Calculations with PBEsol in Quantum ESPRESSO are made, candidate by candidate, to find which of 12 films with (001) faces reaches a density of states near the Fermi level of 0.43 states/eV per atom within 0.05 states/eV per atom. Values of mean nearest-neighbour distance from earlier calculations are available for all candidates. They are given below.

| candidate | crystal structure | film | mean nearest-neighbour distance (Å) |
|---|---|---|---|
| ScSe(001) | rock salt | 8.1 Å | 2.609 |
| Pd(001) | fcc | 11.7 Å | 2.729 |
| Mo(001) | bcc | 7.8 Å | 2.635 |
| TiNi2Si3(001) | – | 8 Å, Ti at the surface | 2.322 |
| NiAu(001) | C2/m | 4.3 Å | 2.505 |
| ZrNbP(001) | Pnma | 12.4 Å | 2.568 |
| Al2Cu3(001) | C2/m | 4.2 Å | 2.449 |
| SrRuO3(001) | Pnma | 11.1 Å | 2.036 |
| NiPd3(001) | C2/c | 6.6 Å | 2.583 |
| LaMg2Ni(001) | Cmcm | 4.1 Å | 2.689 |
| LaC2(001) | I4/mmm | 16.3 Å | 1.718 |
| LaMnSi2(001) | Cmcm | 8.0 Å | 2.513 |

For films with (001) faces, earlier results indicate that the density of states near the Fermi level is mostly higher where the mean nearest-neighbour distance is larger. Candidates are chosen accordingly.

The search starts with ZrNbP(001), which gives 0.54 states/eV per atom.

With the result too high, LaMnSi2(001) is calculated next, as its mean nearest-neighbour distance of 2.513 Å is smaller. The value obtained is 0.64 states/eV per atom.

Contrary to the rule of thumb, the value for LaMnSi2(001) lies further from the target. The mean nearest-neighbour distance is therefore not the only factor, and the search goes on. As the last value lies above the target, Al2Cu3(001), with a smaller mean nearest-neighbour distance of 2.449 Å, follows. It yields 0.45 states/eV per atom.

The target of 0.43 states/eV per atom is met, so this is the crystal that was looked for.